Which of 8 crystals of space group P6/mmm that contain oxygen has a mean nearest-neighbour distance of 1.82 Å, within 0.01 Å? The mean nearest-neighbour distance is calculated for one candidate at a time with LDA in VASP 6.6.1. The table below lists the mean atomic mass of each candidate, which is already known.

```
candidate,mean atomic mass (u)
Cs2Zn3N2O,63.2
TeSeO6,37.8
WO3,58.0
WSeO6,44.9
ReSeO6,45.1
CrWO6,41.5
WMoO6,47.0
WSO6,39.0
```

For crystals of space group P6/mmm that contain oxygen, earlier results give a useful rule: when the mean atomic mass is higher, the mean nearest-neighbour distance is mostly larger too. The choice below follows this rule.

The first calculation is for WMoO6 and gives 1.89 Å.

To lower the result, we choose a lower mean atomic mass. The candidate WSeO6 (44.9 u) gives 1.84 Å.

The result is above the target. The next choice is a crystal with a lower mean atomic mass: CrWO6, at 41.5 u. It gives 1.82 Å.

The result lies within the tolerance around the target, which makes this crystal the answer to the search.